The Young's modulus of crystals of three elements: looking for a target value

Out of 12 crystals of three elements, I looked for one with a Young's modulus of 115.83 GPa, within 10.00 GPa. Each candidate was calculated in turn using PBEsol in the unnamed code.

Values of the volume per atom from earlier calculations are available for all the candidates and are listed in the table.

| candidate | structure | volume per atom (Å³) |
|---|---|---|
| Pb5SeS4 | C2/m | 26.230 |
| Cu6RhIr | P-6m2 | 12.049 |
| Bi2SeS2 | Pnma | 25.255 |
| BaCd2P2 | P-3m1 | 24.678 |
| LiPbAs | P4_2/mmc | 27.211 |
| In2TeS4 | I4/m | 25.357 |
| VGaC2 | P3m1 | 11.508 |
| YMnC | P4/nmm | 14.469 |
| CuPdO2 | R-3m | 10.919 |
| AlCuIr2 | P3m1 | 13.475 |
| Co2Ni5Pt | I4/mmm | 11.112 |
| SnSiO4 | I4_1md | 10.019 |

Among crystals of three elements, previous results show that the Young's modulus is mostly lower where the volume per atom is larger, so the choice was guided by the volume per atom. The calculation for CuPdO2, the first candidate, gives 130.58 GPa. As this is too high, a crystal with a larger volume per atom was needed, and Cu6RhIr, at 12.049 Å³, gives 109.91 GPa. As this falls within the tolerance, this crystal is the one sought, and no further crystals were examined.